### Finding the share of Al replaced by Zn at which Al2Cu (CdI2 type) reaches a target lattice parameter a

This workflow looks for the share of Al replaced by Zn that brings the lattice parameter a of Al2Cu (CdI2 type) to 2.785 Å, allowing a deviation of 0.002 Å, and answers the question with AM05 calculations in SIESTA 5.4.2. Calculations are limited to a fixed set of settings, namely 0, 5.56, 12.5 and 25 %.

A first calculation at 25 % yields 2.764 Å.

With the starting setting at the edge of what is available and its result below the target, the search can only proceed in one direction. It moves to 12.5 %, where the calculation returns 2.785 Å. With this, the target of 2.785 Å is met within the tolerance, and no further runs are needed.